The target is a mean nearest-neighbour distance of 2.5104 Å for Ni6Cu2PdSn3 (P-3m1), within 0.0010 Å, and the setting to be found is the pressure. All runs use r2SCAN in the unnamed code. The available settings are limited to 0, 1.5, 3, 4.5 and 6 GPa, and no runs are possible between or beyond them.

We start at 0 GPa, which gives 2.5294 Å. So far the result is too high. It is known that pressure usually brings the atoms closer together, and this points to 1.5 GPa as the next setting. That run gives 2.5227 Å.

The straight line through the last two points crosses the target at about 4.3 GPa. Running at 4.5 GPa, the closest available setting, gives 2.5102 Å. With this result inside the tolerance, the search for 2.5104 Å is complete after three runs.

For reference, all runs are collected in the following table in the order they were made.

| pressure (GPa) | mean nearest-neighbour distance (Å) |
|---|---|
| 0 | 2.5294 |
| 1.5 | 2.5227 |
| 4.5 | 2.5102 |